Screening crystals that contain gold by volume per atom

This search goes through 12 crystals that contain gold one at a time, calculating the volume per atom with MS-PBEl in VASP 6.6.1, until one reaches 16.931 Å³ within 0.400 Å³.

Each candidate's mean atomic mass, already known, is given below.

| candidate | structure | mean atomic mass (u) |
|---|---|---|
| In3Au2 | P-3m1 | 147.7 |
| CuAu3 | Pmm2 | 163.6 |
| LaAuO3 | cubic perovskite | 76.8 |
| In7Au4Sb | P-43m | 142.8 |
| Sr2LiAuO4 | P4/mmm | 55.4 |
| AlGa2Au3O6 | C2/m | 71.1 |
| NaSr2AuO4 | P4/mmm | 57.4 |
| YAuO2 | P6_3/mmc | 79.5 |
| Sr2CuAuO4 | C2/m | 62.5 |
| In7Au4Sn | P-43m | 142.5 |
| Au5Sn | R32 | 183.9 |
| NbAu2 | P6/mmm | 162.3 |

Among earlier results for crystals that contain gold, those with a higher mean atomic mass mostly have a larger volume per atom, which guides the choice here. We began with In3Au2, which gives 22.879 Å³. Too high. A lower mean atomic mass should help, so LaAuO3 (76.8 u) comes next, giving 14.247 Å³. The value is too low, so the next candidate, In7Au4Sn, has a higher mean atomic mass (142.5 u). It yields 23.582 Å³. Above the target, hence a lower mean atomic mass: YAuO2, with 79.5 u, gives 16.774 Å³. This crystal matches the target of 16.931 Å³, and the search stops.